## Adjustment of share of Ni replaced by Mg to reach the required net spin moment per atom of KNiF3 (cubic perovskite)

Objective: find the share of Ni replaced by Mg at which the net spin moment per atom of KNiF3 (cubic perovskite) reaches 0.294 μB, within 0.020 μB. Method: PBEsol calculations in GPAW. Only the settings 0, 25, 50 and 75 % can be run.

Starting at 75 %, the calculation gives 0.100 μB. Result of the first run, made at an extreme setting: too low. This leaves settings on one side only. 25 % is run next and gives 0.300 μB. The target of 0.294 μB is met within tolerance, and the search stops here.